Target for ZnF2 (rutile): mean nearest-neighbour distance of 2.0462 Å, tolerance 0.0006 Å. The setting varied is strain along [100] under uniaxial stress. Calculations use MACE-MPA-0+D3(BJ) in MACE. Runs are possible only at -0.8, 0, +0.8 and +1.6 %.

First run at +1.6 % gives 2.0577 Å. Current result: too high. Because stretching a crystal usually moves its atoms apart, +0.8 % is the setting to try next. The run gives 2.0535 Å. Drawing a line through the last two results gives about -0.59 %. At -0.8 % the result is 2.0465 Å. 2.0465 Å at -0.8 % is within tolerance. Search closed after three runs.